Here the task is to find which strain along [0001] under uniaxial stress gives AlGa2N3 (P3m1) a birefringence of -0.0055, within 0.0020, and PBEsol calculations in VASP 6.6.1 do the work. We're limited here, because the only settings available for a run are 0, +0.8, +1.6 and +2.4 %.

Beginning at +0.8 %, the result is 0.0064.

That is too high, and from a single run we can't tell which way to move, so the second run goes at +1.6 %. It gives 0.0171.

The linear estimate from the last two runs is about -0.09 %. We take 0 %, as close as we can get, which gives -0.0065.

That is close enough, and with three runs made the search is finished.